The maximum zone-centre phonon frequency without LO shift of 9 crystals of space group I4/m that contain oxygen is calculated one candidate at a time, with PBEsol in VASP 6.6.1, until one reaches 792.80 cm⁻¹ within 6.00 cm⁻¹. The table gives the mean nearest-neighbour distance of every candidate from earlier calculations.

```
candidate  mean nearest-neighbour distance (Å)
Sr2ZrHfO6                                 2.17
Ca2ZrTiO6                                 2.06
Mg2ZrSnO6                                 2.08
Sr2ZrTiO6                                 2.10
Sr2HfSnO6                                 2.16
Sr2MgMoO6                                 2.06
Mg2ZrTiO6                                 2.01
Ba2HfPbO6                                 2.22
Mg4ZnO5                                   2.10
```

Among crystals of space group I4/m that contain oxygen, those with a larger mean nearest-neighbour distance have mostly had a lower maximum zone-centre phonon frequency without LO shift in earlier results, and the search uses this.

Starting with Mg2ZrSnO6 gives a maximum zone-centre phonon frequency without LO shift of 881.25 cm⁻¹.

The value lies above the target, so Sr2HfSnO6 is chosen for its larger mean nearest-neighbour distance, 2.16 Å. It yields 793.59 cm⁻¹.

The result is within the tolerance. This crystal is the one sought, found after two runs.